**Search over biaxial strain in the (001) plane for the strain normal to the plane of Nb (bcc)**

Goal: find the biaxial strain in the (001) plane at which Nb (bcc) has a strain normal to the plane of 1.8 %, within 0.2 %. We use PBEsol calculations in the unnamed code. The data set covers -1.5, -0.75, +0.75 and +1.5 % and no other settings.

Run 1 is at -0.75 %. The result is 0.9 %. The current value is too low. The next setting is -1.5 %, because a crystal that is stretched in a plane usually gets thinner across it. The result is 1.7 %. The result is within the tolerance, so no further run is needed.